Search over pressure for a chosen lattice parameter a in B2PN (C2/m)

The question is which pressure gives B2PN (C2/m) a lattice parameter a of 14.00 Å, within 0.03 Å. It is answered by calculations with LDA, carried out in CP2K 2026.2. Calculations are available only at the following settings: 0, 0.5, 1 and 1.5 GPa.

At 0 GPa, the first run yields 14.34 Å. It is known that pressure usually shortens the lattice parameters. With the current value too high, the next run therefore uses 0.5 GPa and returns 14.14 Å. The last two runs, joined by a straight line, point to about 0.85 GPa. The nearest setting that can be used is 1 GPa, giving 13.99 Å. The result agrees with the target of 14.00 Å within the tolerance, so the search stops here.